Going through crystals that contain iron to hit a chosen density of states near the Fermi level

Which of these 13 crystals that contain iron has a density of states near the Fermi level of 0.86 states/eV per atom, within 0.04 states/eV per atom? We find out by calculating density of states near the Fermi level for one candidate after another with PBE+rVV10L in VASP 6.6.1. The structures themselves were relaxed beforehand with PBE. We start from the mean atomic mass of each candidate, which is already known:

| candidate | structure | mean atomic mass (u) |
|---|---|---|
| La2AlFeO6 | P4/mmm | 46 |
| HfTiFe2H2 | Amm2 | 57 |
| GaFe6Pt | P4/mmm | 75 |
| FeCo | CsCl type | 57 |
| CrFeBP | Pmn2_1 | 37 |
| TiFeO3 | R-3 | 30 |
| ZrTiFe2H2 | Amm2 | 42 |
| FeCo | R-3m | 57 |
| FePd4 | R-3m | 96 |
| FeWB8 | C2/m | 33 |
| FeCu4 | R-3m | 62 |
| MnFeB8 | C2/m | 20 |
| MnFeO3 | R-3 | 32 |

So to pick the next candidate, we lean on what earlier results show for crystals that contain iron: those with a higher mean atomic mass mostly have a higher density of states near the Fermi level.

The first candidate is MnFeO3, which gives 0.38 states/eV per atom. This is too low. A crystal with a higher mean atomic mass is next. This is FeCu4, with a mean atomic mass of 62 u. It gives 0.52 states/eV per atom. Too low. Next is GaFe6Pt, whose mean atomic mass is higher at 75 u, and it gives 0.87 states/eV per atom. So the search stops here: this crystal is the one, found after three runs.